The volume per atom of GaAlN2 (P3m1) as a function of biaxial strain in the (11-20) plane

We seek the biaxial strain in the (11-20) plane that brings the volume per atom of GaAlN2 (P3m1) to 11.023 Å³. The tolerance is 0.020 Å³. Calculations use PBE+D3 in VASP. Calculations are available only at -1, 0, +1 and +2 %.

At +2 %, the result is 11.354 Å³. The value so far is too high. Since stretching a crystal usually gives it more volume, the next run uses 0 %. It gives 11.032 Å³. The result lies within the tolerance. The search ends after two runs.